# Finding the share of Bi replaced by Sb that gives PtBi2 (Pa-3) a chosen lattice parameter a

Task: find the share of Bi replaced by Sb that brings the lattice parameter a of PtBi2 (Pa-3) to 6.772 Å. The result may deviate by 0.010 Å. We compute with r2SCAN in VASP 6.6.1. The search is limited to the settings 0, 12.5, 62.5, 87.5 and 100 %.

The search begins at 87.5 %. This gives 6.535 Å. This is too low. One run does not show which way to go. A second run at 62.5 % gives 6.604 Å.

A straight line through the last two runs reaches the target at about 2 %. The nearest available setting is 0 %. It gives 6.774 Å. This matches the target of 6.772 Å within the tolerance. The search ends after three runs.